## Finding the share of Bi replaced by Sb that gives MgBi2O6 (P4_2/mnm) a chosen Young's modulus

The goal is the share of Bi replaced by Sb at which MgBi2O6 (P4_2/mnm) has a Young's modulus of 169.9 GPa, to within 5.0 GPa. Each run uses SevenNet-l3i5 in SevenNet. The available settings are 0, 25, 50, 75 and 100 %. No others can be computed.

A first calculation at 100 % gives 233.7 GPa. The result is too high, and the first run sat at the edge of the range. So only one direction is left. Running 75 % gives 198.1 GPa. Assuming a straight line through the last two runs, the target falls at about 55 %. The nearest setting, 50 %, gives 171.9 GPa. That is within the tolerance, so no further run is needed. Total: three runs.